**Mean nearest-neighbour distance across crystals of space group P4/mmm and choice of a crystal with the wanted value**

Using GPAW with r2SCAN, the mean nearest-neighbour distance was computed candidate by candidate to find which of 17 crystals of space group P4/mmm comes to 2.600 Å within 0.040 Å. Already available for all candidates is the mean atomic mass, as listed here.

```
candidate,mean atomic mass (u)
SnPbTe2,145
Nb4TlO5F,61
Sn2Pb2TeSe3,127
BaTiSO2,50
NbVC2,42
Sn2SeS,87
TiNbAl2Ru4,75
NaLaTi2O6,35
ZrTaPb2O6,78
SrMgS2,44
BiClF2,71
Al2TeSe,65
KNaCl2,33
SrCaSn2O6,46
CeGa6Pd,83
Ti2AlCu,47
RbN3,32
```

Earlier results for crystals of space group P4/mmm show that those with a higher mean atomic mass mostly have a larger mean nearest-neighbour distance. This trend guided the choice of candidates.

Calculation starts with NbVC2, which gives 2.165 Å.

Since the value is below the target, the next choice is BiClF2, whose mean atomic mass is higher at 71 u. The result is 2.372 Å.

Since the value falls short, a candidate with a higher mean atomic mass comes next. That is Sn2SeS (87 u), which gives 2.956 Å.

A straight line through the last two results puts the target at a mean atomic mass of about 77 u. Of the remaining candidates, ZrTaPb2O6 comes nearest (78 u) and gives 2.193 Å.

From a straight line through the two most recent results, the target corresponds to a mean atomic mass of roughly 83 u. The nearest remaining candidate, CeGa6Pd (83 u), gives 2.601 Å.

Hence this crystal is the one being looked for, and no further candidates need to be examined.